# Share of Al replaced by Zn as a means of setting the maximum gap near the Fermi level of Al4AsP3 (Pm)

We seek the share of Al replaced by Zn at which the maximum gap near the Fermi level of Al4AsP3 (Pm) equals 1.615 eV to within 0.010 eV. The calculations use PBEsol as implemented in GPAW 26.7.0. Runs are limited to 0, 6.25, 12.5 and 25 %, and no intermediate settings are available.

The first run, at 25 %, gives 1.338 eV.

A value that is too low at the outermost setting leaves only one direction for the search. The next run therefore used 12.5 %, and the value obtained was 1.495 eV.

Moving further in the same direction, to 0 %, is the next step, since the last one was right but insufficient. It gives 1.620 eV.

The result of 1.620 eV at 0 % is within the tolerance, which completes the search after three runs.

The interpolated setting for exactly 1.615 eV is about 0.50 %.